Effect of biaxial strain in the (110) plane on the minimum direct gap of TiNiSi (half-Heusler)

Calculations with PBEsol, performed in Elk, are used to determine the biaxial strain in the (110) plane at which TiNiSi (half-Heusler) attains a minimum direct gap of 0.97 eV, within 0.02 eV. The structures used here had been relaxed previously with a separate method, PBE. The admissible settings for a run are limited to -3.6, -2.4, -1.2 and 0 %.

The initial run is made at -1.2 % and gives 1.19 eV.

Since the value is too high and its dependence on the setting is not yet known, a further run is made at -3.6 %. It gives 0.97 eV.

This result lies within the tolerance, and the search ended.